The target is a mean nearest-neighbour distance of 1.7882 Å for WMoO6 (single layer), within 0.0010 Å. We calculate with PBEsol in CP2K 2026.2 to locate the biaxial strain in its plane that gives it. Runs are available at -1.6, -0.8, 0, +0.8 and +1.6 % and at no other setting.

Our first run uses 0 % and returns 1.7975 Å. With the value too high, the study turns to the side that the physics favours, because stretching a crystal usually moves its atoms apart. It runs -1.6 % and obtains 1.7880 Å. The value is close enough to the target, so the search concludes after two runs. From an interpolation between the runs, we estimate that -1.566 % gives exactly 1.7882 Å.